A wanted in-plane Young's modulus sought among single layers

An in-plane Young's modulus of 75.8 N/m, to within 4.0 N/m, is the aim of a search among 12 single layers. Candidates are calculated one at a time with PET-OMAD-S in UPET. The candidates are listed below together with their mean nearest-neighbour distance, taken from earlier calculations.

```
candidate  mean nearest-neighbour distance (Å)
Sc2TeSe2                                2.7152
WO2                                     2.0347
W2MoSe6                                 2.5200
GeTe                                    2.7099
Sc2Te2Se                                2.8073
Sc2Ge2S5                                2.5729
W2SeS3                                  2.4172
HfIN                                    2.4302
TaNbW2S8                                2.4168
BiSbTe3                                 3.0389
Zn2PI                                   2.3905
Ge2Sb2S5                                2.6626
```

It is known from earlier results for single layers that the in-plane Young's modulus is mostly lower when the mean nearest-neighbour distance is larger. The search is directed accordingly.

The first candidate is WO2, for which an in-plane Young's modulus of 242.3 N/m is obtained.

The value lies above the target. The next candidate, Sc2Te2Se, has a larger mean nearest-neighbour distance (2.8073 Å) and yields 69.5 N/m.

A mean nearest-neighbour distance of about 2.7791 Å is estimated for the target by a straight line through the last two points. Sc2TeSe2, with 2.7152 Å, comes nearest and yields 76.2 N/m.

This crystal is therefore the one sought, and the search is ended.